Looking for a defect formation energy of 9.320 eV within 0.400 eV among 13 point defects in crystals that contain magnesium, calculating one candidate at a time with LDA in VASP.

The table below gives the outward shift of the neighbours of each candidate, taken from earlier calculations.

| candidate | crystal structure | defect | mean outward shift of neighbours (Å) |
|---|---|---|---|
| Mg2Cu3Ag | R-3m | Cu-on-Ag antisite, cell of 24 atoms | -0.081 |
| MgZnO2 | P3m1 | Mg vacancy (site 3 of 4), cell of 47 atoms | 0.288 |
| Mg2TiGeO6 | R3 | Ge vacancy, cell of 39 atoms | 0.239 |
| Mg2SiGeO6 | R3 | Ge-on-Mg antisite (site 2 of 2), cell of 40 atoms | 0.115 |
| Mg4Se3S | R3m | Se vacancy (site 2 of 3), cell of 31 atoms | -0.248 |
| MgGa2O4 | spinel | Ga-on-Mg antisite, cell of 28 atoms | -0.036 |
| Sr2MgWO6 | I4/m | Mg vacancy, cell of 39 atoms | 0.053 |
| MgCuO2 | I4_1/amd | Mg vacancy, cell of 31 atoms | 0.176 |
| MgZn3O4 | P3m1 | O vacancy (site 4 of 4), cell of 31 atoms | -0.188 |
| Mg3Hf3Tl2 | Amm2 | Mg vacancy (site 2 of 2), cell of 31 atoms | -0.068 |
| MgO | P4_2/mnm | Mg vacancy, cell of 31 atoms | 0.230 |
| Mg2PtO4 | Imma | O vacancy (next to 2 Mg and 2 Pt), cell of 27 atoms | -0.007 |
| Mg2ZnO3 | P-3m1 | O vacancy (site 3 of 4), cell of 47 atoms | 0.012 |

Earlier results for point defects in crystals that contain magnesium show that those with a larger outward shift of the neighbours mostly have a higher defect formation energy, which helps pick the next candidate.

1. First candidate: the O vacancy in Mg2PtO4, with a defect formation energy of 3.796 eV.
2. That falls short. Trying a larger outward shift of the neighbours with the Ge vacancy in Mg2TiGeO6 (0.239 Å) gives 11.546 eV.
3. Going by a linear estimate, the target sits at an outward shift of the neighbours of about 0.168 Å. We ran the Mg vacancy in MgCuO2 (0.176 Å), the closest left, and got 6.742 eV.
4. From a straight line through the last two results, we'd want an outward shift of the neighbours near 0.210 Å. The Mg vacancy in MgO comes nearest (0.230 Å) and gives 9.546 eV.

This one fits 9.320 eV within the tolerance, so the search ends here after four runs.